The aim here is to find the biaxial strain in the (010) plane at which SiGe11 (Cm) has a mean nearest-neighbour distance of 2.435 Å, give or take 0.001 Å. Each run uses PBEsol in GPAW. For this, the options are -1, -0.5, 0, +0.5 and +1 %, with nothing outside that list.

The first run, at +1 %, gives 2.455 Å. The value so far is too high. Since stretching a crystal usually moves its atoms apart, the next run uses 0 %, which gives 2.442 Å. Drawing a straight line through the last two results puts the target near -0.54 %. We run the nearest available setting, -0.5 %, and get 2.434 Å. Close enough to 2.435 Å, so no further runs are needed.